For InCuO2 (P6_3/mmc), the biaxial strain in the (0001) plane is to be found at which the density equals 5.840 g/cm³ to within 0.010 g/cm³. The question is answered by calculations with PBE, using the unnamed plane-wave code. No settings other than 0, +1.2, +2.4 and +3.6 % were considered in the calculations.

A first run is made at 0 %. It gives 6.138 g/cm³. The next run used +2.4 %, which gave 5.940 g/cm³. This setting was chosen on the side indicated by physics, since stretching a crystal usually lowers its density and the preceding value was too high. The target is estimated at about +3.6 % by a straight line through the two latest runs. The nearest setting that can be used is +3.6 %, and it gives 5.846 g/cm³. The deviation from the target is within the tolerance. The search was therefore closed.